A search of crystals that contain magnesium for a prescribed elastic constant C13

The question is which of 12 crystals that contain magnesium has an elastic constant C13 of 103 GPa, within 2 GPa. The elastic constant C13 is calculated for one candidate at a time with PET-OMat-S in UPET 0.3.1. From earlier calculations, the volume per atom of the candidates is as follows.

<table>
<tr><th>candidate</th><th>structure</th><th>volume per atom (Å³)</th></tr>
<tr><td>MgCd2HgS4</td><td>P3m1</td><td>25.6</td></tr>
<tr><td>MgHgTeSe</td><td>P3m1</td><td>31.9</td></tr>
<tr><td>MgCdAsCl</td><td>P3m1</td><td>29.3</td></tr>
<tr><td>Mg4PbSb2P2</td><td>P4/mmm</td><td>27.6</td></tr>
<tr><td>Mg3BeO4</td><td>I-42m</td><td>10.8</td></tr>
<tr><td>MgCdS2</td><td>P3m1</td><td>24.6</td></tr>
<tr><td>MgCd5Te3Se3</td><td>P3m1</td><td>32.6</td></tr>
<tr><td>Mg5Zn3SeS7</td><td>P3m1</td><td>22.4</td></tr>
<tr><td>MgPb2Te2Se</td><td>I4/mmm</td><td>31.8</td></tr>
<tr><td>MgRhGe3</td><td>I4mm</td><td>18.7</td></tr>
<tr><td>LiMg2</td><td>P-3m1</td><td>21.7</td></tr>
<tr><td>Mg4Se3S</td><td>P3m1</td><td>25.9</td></tr>
</table>

Earlier results for crystals that contain magnesium show that those with a larger volume per atom mostly have a lower elastic constant C13. This guides the choice of the next candidate.

The first candidate is MgHgTeSe, whose elastic constant C13 comes out as 23 GPa. The value lies below the target. Choosing a smaller volume per atom, the next candidate is Mg3BeO4 at 10.8 Å³, giving 104 GPa. The crystal sought has thereby been found, after two runs in total.